### Searching films with (001) faces that contain oxygen for a chosen band gap

This search goes through 11 films with (001) faces that contain oxygen to find one with a band gap of 3.364 eV, within 0.200 eV. The band gap is calculated with PBEsol in Quantum ESPRESSO 7.5, one candidate at a time. Before we start, let's look at the mean nearest-neighbour distance of each candidate, as found in earlier calculations.

```
candidate          crystal structure                     film  mean nearest-neighbour distance (Å)
Cd4HgO5(001)                    I4/m                    4.7 Å                               2.3312
LaTaO4(001)                   P2_1/c                    3.8 Å                               1.9599
TiO2(001)                       Pnma                    9.0 Å                               1.8380
Zn3W3Se4O8(001)                    –   7 Å, Se at the surface                               1.9993
NaBrO3(001)                    P2_13                    6.7 Å                               1.8195
Al2O3(001)                      C2/m                   16.4 Å                               1.7754
Mg5Mn2Zn3O10(001)                  –  11 Å, Mn at the surface                               2.1041
PbSO3(001)                      Pnma                    6.8 Å                               1.7284
BaCuPbO3(001)                      –  13 Å, Pb at the surface                               2.1441
CrO2(001)                   P4_2/mnm                    5.8 Å                               1.7542
HfO2(001)                          –    8 Å, O at the surface                               1.9874
```

Here a trend helps: among films with (001) faces that contain oxygen, a larger mean nearest-neighbour distance mostly goes with a smaller band gap, according to earlier results. This guides which candidate to try next. The first candidate is Al2O3(001), and its band gap comes out as 2.844 eV. Because the result is too low, we choose PbSO3(001), whose mean nearest-neighbour distance of 1.7284 Å is smaller. Its result is 3.442 eV. Here we have found the crystal we wanted, after two runs.